The objective was a volume per atom of 12.88 Å³ (tolerance 0.02 Å³) for TaRuPb2O6 (Fm-3m), adjusted through the biaxial strain in the (111) plane. Runs were done in UPET with PET-OMat-S. The calculations could be set up at -3, -2, -1 and 0 % and at no other settings.

The search started at -1 %, which gave 12.99 Å³. Because stretching a crystal usually gives it more volume, and because the value so far was too high, the search continued with -3 %. This run gave 12.77 Å³. The last two runs, joined by a straight line, indicated about -2.0 %. At -2 %, the closest available, the result was 12.88 Å³. The result met the target of 12.88 Å³ within the tolerance, so no further runs were made.